This search aims to find the biaxial strain in the (001) plane at which WMo (Cmme) attains a density of 14.826 g/cm³, to within 0.020 g/cm³, using PBEsol calculations in VASP 6.6.1. Because the runs could be performed only at -1.5, -0.75, 0, +0.75 and +1.5 %, the search for the wanted value is restricted to these settings.

Starting at -1.5 %, the calculation returns 15.199 g/cm³.

The value so far was too high. Because stretching a crystal usually lowers its density, the next run used -0.75 %, which gave 15.069 g/cm³.

Drawing a straight line through the last two results places the target near +0.65 %. The run at +0.75 %, the nearest possible setting, gives 14.826 g/cm³.

The result falls within the tolerance, which ends the search after three runs.